Calculations with PBE in GPAW are carried out at several settings of biaxial strain in the (001) plane in order to determine where the mean nearest-neighbour distance of FePdB2 (Amm2) reaches 1.994 Å, within 0.001 Å. Calculations are available only at the following settings: -1.2, 0, +1.2 and +2.4 %.

An initial calculation at 0 % yields 1.997 Å.

At this stage the result is too high. It is known that stretching a crystal usually moves its atoms apart. The search therefore moves to −1.2 %, where the calculated value is 1.993 Å. The deviation from 1.994 Å is within the tolerance. The search is therefore complete after two runs.